Calculations with PBEsol in VASP are used to answer one question: at which pressure does Ni4PdPt3Si8 (Pm) reach a volume per atom of 12.93 Å³, within 0.06 Å³? The choice is restricted. Runs are possible at 0, 5, 10 and 20 GPa, and not at values in between.

The search begins at 0 GPa, and this run gives 13.38 Å³. Here the result is too high. Since pressure lowers the volume per atom, we can tell where to look rather than guess. The next run uses 5 GPa, and it yields 13.04 Å³.

Still short of the target, we push on in the same direction. At 10 GPa the value is 12.75 Å³. We have now tried 5 GPa and 10 GPa, which sit next to each other among the settings. Their results lie on either side of 12.93 Å³, but neither is close enough. The best we can report is 5 GPa, with 13.04 Å³. A straight line between the two points meets the target at roughly 6.9 GPa.